Which strain along [11-20] under uniaxial stress brings the Fermi velocity of MoP (WC type) to 5.962 ×10⁵ m/s, within 0.020 ×10⁵ m/s? LDA calculations in PySCF 2.15.1 are made at several settings to find out. All calculations use crystal structures relaxed previously with PBE. The available settings are limited to 0, +1.2, +2.4 and +3.6 %.

Starting at 0 % gives a value of 6.090 ×10⁵ m/s. The starting setting lay at the limit of the range, and its value exceeded the target. All remaining candidates lay on one side of it. +1.2 % was tried next and gave 5.952 ×10⁵ m/s. The value is close enough to the target, so no further run is needed. The search took two runs.